Which biaxial strain in the (11-20) plane gives HgPd5 (P3m1) a volume per atom of 16.33 Å³, within 0.01 Å³? Runs with PBE in VASP 6.6.1 settle it. The available settings are -1, -0.5, 0, +0.5 and +1 %, and no others can be run.

The first run, at +0.5 %, gives 16.36 Å³. The current value is too high. It is known that stretching a crystal usually gives it more volume. This points to 0 %, and the run there gives 16.31 Å³. Between 0 % and +0.5 % the result crosses 16.33 Å³, yet neither setting lands within the tolerance. No setting in between is available. The nearest result is 16.31 Å³, from 0 %. Interpolating linearly gives about +0.20 %.